Searching among crystals that contain mercury for a wanted shear modulus

I tried to identify which of 14 crystals that contain mercury has a shear modulus matching 42 GPa within 1 GPa. For this I ran SevenNet-0 calculations in SevenNet, one candidate at a time.

From earlier calculations, I already knew the formation energy of each candidate. These values are listed here:

| candidate | formation energy (eV/atom) |
|---|---|
| Zn2HgTe2Se (P3m1) | -0.4040 |
| NaAuHg (P-6m2) | -0.2555 |
| Hg2SeS (Cm) | -0.1651 |
| MgHg3Se2S2 (Amm2) | -0.4350 |
| Zn2Hg2SeS3 (P3m1) | -0.4351 |
| MgZn4Hg3S8 (Pm) | -0.5965 |
| Cd4Hg4SeS7 (Pm) | -0.3867 |
| CoHgPb4 (I422) | 0.2051 |
| LuHgSn (half-Heusler) | -0.3662 |
| Au2HgSiTe3S (Cm) | -0.1702 |
| Mn2HgTe2Se (P3m1) | -0.1816 |
| ZnHg2Te2S (Imm2) | -0.2841 |
| Cu7HgTe2S6 (P3m1) | -0.1218 |
| GaHgSn2O6 (R3) | -1.3213 |

Among crystals that contain mercury, a higher formation energy mostly goes with a lower shear modulus, according to earlier results. This helped me decide which candidate to try. My first calculation was for Au2HgSiTe3S, with a result of 4 GPa. To bring the result up, I went to GaHgSn2O6, which has a lower formation energy (-1.3213 eV/atom). Its result was 42 GPa. This crystal is the one I was looking for, so the search ended there.